For HfTiO4 (P-4m2), the lattice parameter a should come to 3.487 Å, within 0.002 Å. Calculations with PBE in VASP determine the pressure needed. Calculations are available only at the following settings: 0, 3, 6 and 12 GPa.

We start at 0 GPa and obtain 3.501 Å.

The value so far is too high. Since pressure usually shortens the lattice parameters, the next run moves to 3 GPa, which gives 3.488 Å. The result is close enough to the target of 3.487 Å, and the search stops here.